Goal: a lattice parameter c of 4.895 Å (within 0.040 Å) for Se (P3_221), reached by changing the share of Se replaced by S. Calculations were done with PBE+D3(BJ) in VASP. The possible settings were 0, 33.3, 66.7 and 100 %, and runs were restricted to these.

At 0 %, the first calculation gave 5.136 Å. After the first run at the end of the range gave too high a value, the only settings left were on one side of it. We ran 33.3 % next. The result was 4.899 Å. With that, the target was met and the search was closed.